The goal is an ionisation energy of 5.247 eV for CdTe (wurtzite), within 0.004 eV. We change the thickness of a film with (10-10) faces and calculate the ionisation energy with PBEsol, using GPAW 26.7.0. The available settings are 4, 7.9, 11.9 and 15.9 Å. No other values can be used.

Run 1 is at 4 Å. We get 5.327 eV. Our first run took an end setting. The value came out too high. So we can only move in one direction. We try 7.9 Å and get 5.279 eV. The last step went the right way, but not far enough. We go further, to 11.9 Å. This gives 5.256 eV. That was the right direction, but we are not there yet. Next we run at 15.9 Å. It gives 5.246 eV. This is close enough to 5.247 eV. We stop after four runs.